## Finding the pressure at which GeTe (R3m) reaches a set minimum direct gap

I want the pressure that brings the minimum direct gap of GeTe (R3m) to 0.34 eV, within 0.02 eV, and I find it through r2SCAN calculations in GPAW 26.7.0. Runs are possible at 0, 1.5, 3, 4.5 and 6 GPa, and at no settings outside this list.

At 0 GPa, the first calculation yields 0.82 eV.

Because the first run, at the end of the range, gave a value that was too high, I could only move in one direction. I chose 1.5 GPa and obtained 0.64 eV.

From the last two runs, a linear estimate gives roughly 4.0 GPa. I use 4.5 GPa, as close as the settings allow, and get 0.38 eV.

Moving the same way again, I run at 6 GPa, since the last step did not go far enough. The result is 0.29 eV.

The search ends without a match. The target of 0.34 eV lies between the results for 4.5 GPa and 6 GPa, two neighbouring settings, but neither result is within the tolerance. The closest is 4.5 GPa, with 0.38 eV. A straight line between the two results reaches the target at about 5.2 GPa.